## A target band gap among crystals that contain germanium

Target: a band gap of 3.56 eV, within 0.20 eV. Candidates: 16 crystals that contain germanium. Each is calculated in turn with SCAN in GPAW. All geometries come from an earlier relaxation with r2SCAN. Each candidate's mean atomic mass, known beforehand, is given below.

```
candidate	structure	mean atomic mass (u)
Si3GeO8	P3m1	23.7
Mo2SiGe3	Amm2	73.0
ZrW3Si4Ge	Cm	92.0
Ge3Sn2Pb4C3	P3m1	110.0
GeSnTeS	P4/mmm	87.8
HfTiGe2O6	Fm-3m	46.8
Ge6Te3Se2S	C2/m	84.0
Ge4SnPb	P3m1	102.7
SiGe7	P-43m	67.1
BaGeF6	R-3m	40.5
Si3Ge	P3m1	39.2
SiGe2	Imm2	57.8
Si5Ge3	Cmm2	44.8
Si3Ge2Sn3	P1	73.2
ZrTi2GeO8	Pm	32.3
ZrHfTiGeO8	Pm	43.2
```

The choice is guided by earlier results for crystals that contain germanium: where the mean atomic mass is higher, the band gap is mostly smaller. The search starts with Si5Ge3, which gives 0.60 eV. The result falls short of the target, so a crystal with a lower mean atomic mass follows. Si3GeO8, with 23.7 u, gives 5.45 eV. A linear estimate from the last two results gives a mean atomic mass of about 31.9 u. The closest remaining candidate is ZrTi2GeO8, with 32.3 u. It gives 3.44 eV. A match. Search finished after three runs.